At which share of Hf replaced by Ti does HfO2 (P4_2/nmc) have a band gap of 4.634 eV, within 0.100 eV? Calculations with optB88-vdW in SIESTA 5.4.2 provide the answer. Runs exist for 0, 25, 50, 75 and 100 % and for no other settings, so the question has to be answered on this grid.

We start at 100 % and obtain 2.424 eV. Since the first run, made at the end of the range, gave a value that was too low, every setting that could raise it lies on the same side. We take 75 % next and find 2.475 eV.

The change was in the right direction, yet too small. Going further, to 25 %, gives 3.320 eV. The direction is right, but the target has not been reached. The next run, at 0 %, yields 4.584 eV. With this value inside the tolerance, the search is complete after four runs.